Objective: one of 17 crystals of three elements with a density of 4.756 g/cm³, to within 0.100 g/cm³. Method: Stillinger-Weber in LAMMPS 22 Jul 2025, one candidate per run. The mean atomic mass of each candidate is known beforehand and listed below.

```
candidate	structure	mean atomic mass (u)
Hg4Se3S	P-4m2	134
Zn2Cd3Te5	Imm2	111
Zn3TeS2	I-4m2	65
Cd3SeS2	Cm	80
Cd3HgSe4	Cm	107
Cd4TeSe3	Cm	102
Cd2TeS	P3m1	96
ZnCdSe2	P3m1	84
Zn7HgSe8	Pm	81
Hg5Te4Se	Cm	159
Zn5Cd2Te7	R3m	103
Zn2SeS	I-42d	60
CdZnS2	I-42d	60
Cd3HgTe4	Cm	131
Zn2TeS	P3m1	73
Cd5HgS6	P3m1	80
Zn6Te5Se	P3m1	92
```

Candidates are ordered using a trend found earlier for crystals of three elements, in which a higher mean atomic mass mostly goes with a higher density. Starting with Cd3HgTe4, the density is 6.416 g/cm³. This is above the target, so the next candidate has a lower mean atomic mass: ZnCdSe2, with a mean atomic mass of 84 u. It gives 5.557 g/cm³. Since the result is too high, the next candidate has a lower mean atomic mass. Zn3TeS2, with 65 u, gives 4.706 g/cm³. This is the crystal that was sought, and the search ends.